Screening crystals of space group Cm that contain arsenic by bulk modulus

The task is to find which of 12 crystals of space group Cm that contain arsenic has a bulk modulus of 67.1 GPa, within 2.0 GPa. The bulk modulus is calculated for one candidate at a time, with MACE-MPA-0+D3(BJ) in MACE. Each candidate already has a calculated formation energy. The values are as follows.

```json
[
  {"candidate": "Al3Ga2Sb2As3", "formation energy (eV/atom)": -0.2463},
  {"candidate": "Al6SbAs3P2", "formation energy (eV/atom)": -0.4064},
  {"candidate": "AlGa3In2Sb5As", "formation energy (eV/atom)": -0.1022},
  {"candidate": "Ga3SbAsP", "formation energy (eV/atom)": -0.2583},
  {"candidate": "Sb4AsTe4Br", "formation energy (eV/atom)": -0.1682},
  {"candidate": "Ga3In3Sb4AsP", "formation energy (eV/atom)": -0.1090},
  {"candidate": "Al2GaAs2P", "formation energy (eV/atom)": -0.4373},
  {"candidate": "Al5InAs5P", "formation energy (eV/atom)": -0.4004},
  {"candidate": "Al3In3Sb4As2", "formation energy (eV/atom)": -0.1103},
  {"candidate": "As2Se2S", "formation energy (eV/atom)": -0.1478},
  {"candidate": "Al8AsP7", "formation energy (eV/atom)": -0.5652},
  {"candidate": "Al3Ga2InAs5P", "formation energy (eV/atom)": -0.3599}
]
```

Earlier results cover crystals of space group Cm that contain arsenic. In them, a lower bulk modulus usually accompanies a higher formation energy. That trend guides which candidate comes next.

The opening candidate is Al3Ga2InAs5P, with a result of 79.9 GPa.

The result is above the target. So a crystal with a higher formation energy comes next: Ga3SbAsP, at -0.2583 eV/atom. It yields 70.4 GPa.

Drawn straight through the last two results, the line meets the target near -0.2230 eV/atom in formation energy. Al3Ga2Sb2As3 comes nearest of the rest, at -0.2463 eV/atom. The value is 67.9 GPa.

That is the crystal looked for. No further candidates are needed.